Using VASP and PBEsol, we look for the pressure at which the calculated lattice parameter a of Ge2Bi2Te3SeS (Cm) equals 12.927 Å, allowing a deviation of 0.020 Å. For this task, the runs have been set up at 0, 2, 4 and 8 GPa and at no other settings.

At 8 GPa, where we start, the calculation gives 12.736 Å. Since the value is too low and pressure usually shortens the lattice parameters, there is no need to test settings on the other side. The next run, at 2 GPa, produces 13.023 Å. A straight line through the last two runs reaches the target at about 4.0 GPa. The nearest available setting is 4 GPa, and it gives 12.913 Å. This lies within the tolerance of the target, so the search ends here.